## Screening crystals of space group P4/mmm for a given density

This section looks for a density of 15.83 g/cm³, within 0.10 g/cm³, among 10 crystals of space group P4/mmm. We compute the density of each candidate separately, with PET-OMat-S in UPET. The known mean atomic mass of the candidates is as follows.

```
candidate    mean atomic mass (u)
Al2CuPt                     78.15
Fe2Ni2Pd5Si                 78.93
LaHfN2                      86.35
CoNi2Pt3                   126.93
Ba2NbAlO6                   49.05
KGdIr2Se6                  105.46
Al4NiCu3                    44.66
Ba2NbBiO6                   67.25
Al3Ni2Ag                    51.03
WSi2                        80.00
```

Earlier work on crystals of space group P4/mmm shows a trend. A higher mean atomic mass mostly comes with a higher density. The next candidate is chosen with this in mind.

1. The first candidate is Fe2Ni2Pd5Si. Its density comes out at 9.61 g/cm³.
2. Since the result is too low, CoNi2Pt3 comes next. Its mean atomic mass of 126.93 u is higher. The calculation gives 15.77 g/cm³.

This crystal meets the target of 15.83 g/cm³. No more candidates need testing.